The search looks among 10 crystals that contain arsenic for one with a Young's modulus of 17.24 GPa ± 2.00 GPa. Candidates are calculated one by one with PET-MAD-S 1.6 in UPET 0.3.1. For each candidate, the volume per atom is known from earlier calculations:

```
candidate,volume per atom (Å³)
CdPbAsP (P-4),28.38
AlGa3Sb2As2 (Cm),25.99
NaAsF4 (Cmmm),14.07
Al6AsP5 (P3m1),20.91
Al2GaIn3As4P2 (Pm),24.69
Al3Ga3AsP5 (Cm),20.78
Ba2AuPtAs2 (P-6m2),26.70
Zr2SbAs3S12 (Pm),28.74
AlGaIn2B2As6 (Cm),21.02
AlIn3SbAsP2 (Ima2),27.18
```

For crystals that contain arsenic, earlier results indicate that the Young's modulus is mostly lower where the volume per atom is larger. The choice of candidates follows this trend.

1. We start with NaAsF4: 53.97 GPa.
2. Above target, so the search moves to Al3Ga3AsP5, with a larger volume per atom (20.78 Å³), and obtains 116.37 GPa.
3. The result for Al3Ga3AsP5 departs from the expected trend, which shows that the volume per atom is only a rough guide. The search proceeds. To bring the value down, Zr2SbAs3S12 is chosen for its larger volume per atom of 28.74 Å³. It yields 17.05 GPa.

This crystal fits the requirement within the tolerance, which completes the search after three runs.